We search 14 films with (100) faces for an ionisation energy of 7.7 eV, within 0.1 eV. Candidates are calculated one by one with HSE06@PBE in GPAW 26.7.0. The structures were relaxed beforehand with PBEsol. The band gap of every candidate is known from earlier calculations. The table lists them.

| candidate | crystal structure | film | band gap (eV) |
|---|---|---|---|
| HfGeO4(100) | Cmmm | 9.8 Å | 2.42 |
| AlGa2P3(100) | I-4m2 | 5.8 Å | 1.08 |
| MgSiO3(100) | C2/m | 6.2 Å | 6.70 |
| Ga3As2P(100) | Imm2 | 3.9 Å | 2.32 |
| MgZnGe3O8(100) | – | 10 Å, Zn at the surface | 5.01 |
| Mg3ZnSnO5(100) | – | 9 Å, Sn at the surface | 2.29 |
| KNa2H3S3(100) | – | 11 Å, K at the surface | 3.90 |
| Al2InAs3(100) | I-4m2 | 6.2 Å | 0.79 |
| BAsO4(100) | I-4 | 4.5 Å | 4.69 |
| CdSO4(100) | Pmn2_1 | 13.0 Å | 4.90 |
| Mg2Ge3O8(100) | – | 10 Å, Mg at the surface | 4.95 |
| AlGa4N5(100) | I-4 | 3.5 Å | 1.54 |
| Al2Ga2AsP2Cl3(100) | – | 10 Å, As at the surface | 2.02 |
| Al2InAs2P(100) | I-4m2 | 8.1 Å | 1.66 |

Earlier results for films with (100) faces link the two properties: a larger band gap usually means a higher ionisation energy. We use this to choose.

We start with AlGa4N5(100), which gives 5.6 eV. Since the value is too low, the next candidate has a larger band gap. That is KNa2H3S3(100), with 3.90 eV. Its result is 4.8 eV. The result for KNa2H3S3(100) moved away from the target, against the rule of thumb. So band gap is not all that counts. The search goes on. Since the value is too low, the next candidate has a larger band gap. That is MgSiO3(100), with 6.70 eV. Its result is 9.1 eV. Since the value is too high, the next candidate has a smaller band gap. That is MgZnGe3O8(100), with 5.01 eV. Its result is 8.3 eV. This lies above the target. We move to a smaller band gap and pick BAsO4(100) (4.69 eV). It gives 7.7 eV. This is the crystal we looked for.